# Search among crystals of space group R3m for a given longitudinal speed of sound

Among 11 crystals of space group R3m, we look for one with a longitudinal speed of sound of 4.3 km/s, to within 0.1 km/s. Candidates are calculated one after another with PET-OMat-S in UPET 0.3.1.

Known in advance for every candidate: the mean atomic mass.

```
candidate,mean atomic mass (u)
Co2Ni2RuSi10,41.1
Ga3InBAs5,70.9
HfAlSiC,61.4
Ga4B3Sb7,83.1
In4Sb2PN,93.5
Si2Ge2Sn,64.0
MnHgTe2,127.7
Al5Sb4P,65.3
Al4As3P,45.5
LaZnFeO4,46.3
Cd5Te2S3,91.3
```

Within crystals of space group R3m, earlier results show that candidates with a higher mean atomic mass mostly have a lower longitudinal speed of sound. The next candidate is chosen accordingly.

1. For Al5Sb4P, the first candidate, the calculated longitudinal speed of sound is 4.9 km/s.
2. To lower the result, Ga4B3Sb7 is taken next, with a higher mean atomic mass of 83.1 u. It gives 4.3 km/s.

The result is within the tolerance, so this is the crystal that was looked for.